At which share of Al replaced by In does the density of AlN (wurtzite) reach 4.8 g/cm³, within 0.4 g/cm³? Calculations with PBEsol in the unnamed plane-wave code are used to answer this. Calculations are available at 0, 16.7, 66.7, 83.3 and 100 % and at no other settings.

Starting at 83.3 % gives a value of 6.5 g/cm³.

The value exceeds the target, but one run alone does not reveal which way the setting should change. A second run at 16.7 % gives 4.1 g/cm³.

The target lies between the results at 16.7 % and 83.3 %, so the next run is at 66.7 %, between the two. It gives 6.1 g/cm³.

Both 16.7 % and 66.7 %, adjacent in the list of settings, give results on opposite sides of the target of 4.8 g/cm³, and neither is close enough. The nearer is 16.7 %, with 4.1 g/cm³. Interpolating linearly between them gives about 34 %.

Gathered here, in the order of their execution, are all the runs described in this section.

```
share replaced (%),density (g/cm³)
83.3,6.5
16.7,4.1
66.7,6.1
```